Using PBEsol in the unnamed plane-wave code, the bulk modulus is calculated for one candidate after another, in order to find which of 8 crystals of the Cu3Au type that contain cobalt reaches 270.83 GPa within 4.00 GPa.

The values of formation energy from earlier calculations are collected in the following table.

| candidate | formation energy (eV/atom) |
|---|---|
| TaCo3 | -0.2757 |
| CoCu3 | 0.1869 |
| Co3Rh | 0.0691 |
| CoAu3 | 0.2545 |
| MnCo3 | 0.0151 |
| Co3Pt | -0.0396 |
| CoAg3 | 0.3891 |
| CoPt3 | -0.0522 |

Among crystals of the Cu3Au type that contain cobalt, the bulk modulus has in earlier results mostly fallen as the formation energy rises, and the search is guided accordingly.

1. The first candidate is Co3Pt, whose bulk modulus comes out as 236.06 GPa.
2. As the value falls short of the target, the next candidate should have a lower formation energy. This is TaCo3, at -0.2757 eV/atom, which gives 273.63 GPa.

The search is thus complete: this crystal meets the requirement within the tolerance.